At which pressure does the density of Cd4Te3Se (R3m) reach 5.97 g/cm³, within 0.04 g/cm³? We answer this with PBE calculations in Quantum ESPRESSO 7.5. We can only run the calculation at 0, 2, 4 and 6 GPa. No other settings are available.

We begin with 0 GPa and obtain 5.45 g/cm³. The last run gives a value that is too low. The next setting follows from the fact that pressure raises the density. It is 4 GPa, and it gives 5.95 g/cm³. This meets the target. The search is over after two runs.